**Adjusting the biaxial strain in the (001) plane to reach a target band gap in InHF2 (P4/mmm)**

For InHF2 (P4/mmm), a band gap of 1.527 eV is wanted, with a tolerance of 0.020 eV. The biaxial strain in the (001) plane is changed from run to run, and the band gap is calculated each time with r2SCAN in VASP 6.6.1. For the relaxation of the crystal structures, which was done before these calculations, PBE had been used. For this question, the settings at which runs can be carried out are -1.5, 0, +1.5 and +3 %, and no others.

At 0 %, the first run gives 1.666 eV. This value is too high. From a single run it cannot be told in which direction to go, so a second run is made at -1.5 %. It gives 1.767 eV. If a straight line is drawn through the last two results, the target is reached at about +2.1 %. The run is made at the nearest available setting, +1.5 %, and gives 1.569 eV. The direction of the last step was correct, but a larger change is needed. The calculation is therefore repeated at +3 %, and 1.473 eV is found. Settings +1.5 % and +3 % are neighbours, and their results enclose the target, 1.527 eV. Neither of them is close enough, so the search ends without a match. The best result, 1.569 eV, is given by +1.5 %. By linear interpolation, the target would be reached at about +2.2 %.